**Searching over the share of Zn replaced by Cd for a wanted lattice parameter a of Zn4SeS3 (Amm2)**

We look for the share of Zn replaced by Cd at which Zn4SeS3 (Amm2) has a lattice parameter a of 4.0276 Å. A result within 0.0200 Å of this counts as a match. All runs use MACE-MPA-0 in MACE 0.3.16. It helps to know from the start that runs are possible only at 0, 25, 50, 75 and 100 % and at no setting in between.

To start, we run the calculation at 0 %. It gives 3.9021 Å. With 50 %, the next run gives 4.0278 Å. We chose this setting because the first run, made at one end of the range, gave a value that was too low, which leaves only the settings on one side. This is close enough to the target of 4.0276 Å, so the search ends after two runs. To hit 4.0276 Å exactly, we would need a setting of about 49.9 %, as an interpolation between the runs shows.